Among 10 crystals of space group P-3m1 that contain silicon, a crystal with a Debye temperature of 346.25 K, to within 7.00 K, was sought. Candidates were calculated one after another with MACE-MPA-0, using MACE 0.3.16. Values of the mean nearest-neighbour distance for each candidate were available from earlier calculations and are listed in the following table.

```json
[
  {"candidate": "TiSiO4", "mean nearest-neighbour distance (Å)": 1.699},
  {"candidate": "Ti2Co3Si4", "mean nearest-neighbour distance (Å)": 2.325},
  {"candidate": "ZrTa2SiC2", "mean nearest-neighbour distance (Å)": 2.303},
  {"candidate": "Hf3Nb2SiN6", "mean nearest-neighbour distance (Å)": 2.168},
  {"candidate": "Ir2RuSi6", "mean nearest-neighbour distance (Å)": 2.459},
  {"candidate": "HfTa2SiC2", "mean nearest-neighbour distance (Å)": 2.298},
  {"candidate": "VCo2Si6", "mean nearest-neighbour distance (Å)": 2.317},
  {"candidate": "Ta2Co3Si4", "mean nearest-neighbour distance (Å)": 2.341},
  {"candidate": "Ni2RuSi6", "mean nearest-neighbour distance (Å)": 2.372},
  {"candidate": "Nb2SiN3", "mean nearest-neighbour distance (Å)": 2.081}
]
```

Earlier work on crystals of space group P-3m1 that contain silicon had shown a general tendency for a larger mean nearest-neighbour distance to accompany a lower Debye temperature, and the search followed this tendency. For Ir2RuSi6, the first candidate, the calculated Debye temperature was 179.92 K. Being too low, the result led to the choice of Hf3Nb2SiN6, a crystal with a smaller mean nearest-neighbour distance of 2.168 Å, which yielded 447.94 K. A straight line through the last two results put the target at a mean nearest-neighbour distance of about 2.278 Å. Of the candidates left, HfTa2SiC2 came nearest, at 2.298 Å, and it gave 345.58 K. The value agreed with the target of 346.25 K, so this crystal was taken as the one sought.